Among 8 crystals of space group P2_1/m, we seek one whose Fermi velocity is 9.8 ×10⁵ m/s within 0.2 ×10⁵ m/s, calculating candidates one by one with PBEsol in the unnamed plane-wave code. From earlier work, the volume per atom is available for each of the candidates, and is collected in the following table.

```
candidate  volume per atom (Å³)
TiPd                     15.100
TiW                      15.736
FeCo                     10.923
TiPt                     15.137
NbMo                     16.293
TiMo                     15.513
AuSn                     21.485
WMo                      15.514
```

Earlier results for crystals of space group P2_1/m show that those with a larger volume per atom mostly have a higher Fermi velocity, and this guides the choice of candidate.

1. The first candidate is FeCo, whose Fermi velocity comes out at 3.1 ×10⁵ m/s.
2. The value lies below the target, and NbMo, whose volume per atom of 16.293 Å³ is larger, is tried next. The result is 6.6 ×10⁵ m/s.
3. Joining the last two results by a straight line suggests a volume per atom near 21.203 Å³. Among those left, AuSn (21.485 Å³) is the nearest and gives 9.7 ×10⁵ m/s.

As the value lies within the tolerance of the target, this crystal is the one sought, found after three runs.